To establish the biaxial strain in the (001) plane that gives Al8SbAs7 (Pm) a mean nearest-neighbour distance of 2.470 Å (tolerance 0.001 Å), a series of PBEsol calculations was performed with VASP 6.6.1. Runs are available at -1, 0, +1 and +2 % and at no other settings.

The search started at -1 %, where the value obtained was 2.459 Å.

It is known that stretching a crystal usually moves its atoms apart. With the current value too low, the search moved to 0 %, where the result was 2.470 Å.

With this value inside the tolerance, the search was concluded.